## What pressure gives AgBiO2 (P4mm) the density we are after

The aim here is to find the pressure at which AgBiO2 (P4mm) has a density of 10.049 g/cm³, give or take 0.040 g/cm³, using calculations with PBEsol in GPAW. The choice is limited, as the calculations can be carried out only at 0, 1.5, 3, 4.5 and 6 GPa.

The first run, at 1.5 GPa, gives 9.938 g/cm³. At this point the value is too low. It is well established that pressure raises the density, so 3 GPa is the sensible next step. It gives 10.155 g/cm³. The search ends without a match. The target of 10.049 g/cm³ lies between the results for 1.5 GPa and 3 GPa, which are neighbouring settings, but neither comes within the tolerance. The closer of the two is 3 GPa, at 10.155 g/cm³, and a straight line between the two results would reach the target at about 2.3 GPa.